To find the biaxial strain in the (0001) plane that brings the volume per atom of Hf2Se3S (P3m1) to 23.4 Å³ (within 0.1 Å³), a series of rev-vdW-DF2 calculations was run in VASP 6.6.1. Runs are available only at -3, -2, -1 and 0 %.

First, at 0 %: 24.1 Å³.

Current result: too high. It is known that stretching a crystal usually gives it more volume. That points to -2 %, which gives 23.4 Å³. That is within tolerance of the target, so the search stops here.